**Screening arsenic-doped crystals that contain phosphorus for a target substitution energy**

This search looks for a substitution energy of 0.4 eV, within 0.1 eV, among 9 arsenic-doped crystals that contain phosphorus. Each candidate is calculated in turn, using PBE in VASP 6.6.1. Below is the distance to the site's neighbours for each candidate. These values come from earlier calculations.

| candidate | crystal structure | defect | mean distance to neighbours (Å) |
|---|---|---|---|
| GaP | I-4m2 | As-doped, +2.4% biaxial strain in the (001) plane, cell of 32 atoms | 2.477 |
| CsMn2P2 | I4/mmm | As-doped, cell of 25 atoms | 2.393 |
| Ba3Zn3P2TeO14 | P321 | As-doped, cell of 46 atoms | 1.723 |
| BaAl2P2 | P6_3/mmc | As-doped, cell of 30 atoms | 2.561 |
| SiP | – | As-doped, sheet, cell of 36 atoms | 2.391 |
| BP | I-4m2 | As-doped, +1.6% biaxial strain in the (001) plane, cell of 32 atoms | 2.068 |
| Mg3P2 | Ia-3 | As-doped, cell of 40 atoms | 2.651 |
| CdSnSbP | R3m | As-doped, cell of 28 atoms | 2.664 |
| NiMoP | P-62m | As-doped, cell of 27 atoms | 2.307 |

In earlier results for arsenic-doped crystals that contain phosphorus, the distance to the site's neighbours and the substitution energy mostly move in opposite directions. A larger distance to the site's neighbours points to a lower substitution energy. This guides the search.

Candidate 1 is As-doped BaAl2P2, with a result of 0.1 eV. Below the target, so we move to a smaller distance to the site's neighbours. As-doped GaP has 2.477 Å and gives 0.1 eV. The result is below the target. Next is As-doped CsMn2P2, whose distance to the site's neighbours is smaller, at 2.393 Å. It gives 0.5 eV. This is the crystal the search looked for.